The question here is at which biaxial strain in the (100) plane the volume per atom of NiPt2IrSi4 (Pm) comes to 13.633 Å³, to within 0.050 Å³. Calculations with LDA in VASP are used to find it. For this question, results are available only for -3, -1.5, 0, +1.5 and +3 %.

A first run at 0 % gives a value of 13.830 Å³. We know that stretching a crystal usually gives it more volume. With the current value too high, this points to −1.5 % as the next setting, and the run there gives 13.614 Å³. That lies close enough to the target of 13.633 Å³, and the search is complete after two runs. If we interpolate between the runs, the value 13.633 Å³ itself lies at about −1.37 %.